In this part we want to find the strain along [110] under uniaxial stress at which the density of Al4Ni3Pt (P4/mmm) reaches 8.095 g/cm³, within 0.005 g/cm³. To answer this we ran calculations with PBEsol in Quantum ESPRESSO. The runs were limited to -4.5, -3, -1.5 and 0 %, so no other settings were available to us.

The run at 0 % comes out at 8.034 g/cm³. Since stretching a crystal usually lowers its density and our value was too low, it made sense to try -1.5 % next. That run gave 8.069 g/cm³.

The linear estimate from the last two runs is about -2.6 %. We used -3 %, the nearest available setting, which gives 8.097 g/cm³. That lies within the tolerance of the target, so no more runs are needed.